At which pressure does the mean nearest-neighbour distance of AlGa5N6 (Cm) come to 1.903 Å, within 0.001 Å? We answer this with calculations using PET-MAD-S 1.6 in UPET. Runs are possible only at 0, 2.5, 5 and 7.5 GPa, and the search therefore stays within this set.

The first run, at 0 GPa, gives 1.926 Å.

The current value is too high. Since pressure usually brings the atoms closer together, the search moves to 5 GPa, which gives 1.910 Å.

A straight line through the two latest runs points to about 7.2 GPa. The closest available setting, 7.5 GPa, returns 1.903 Å.

With 1.903 Å at 7.5 GPa, we reach the target of 1.903 Å. We stop after three runs.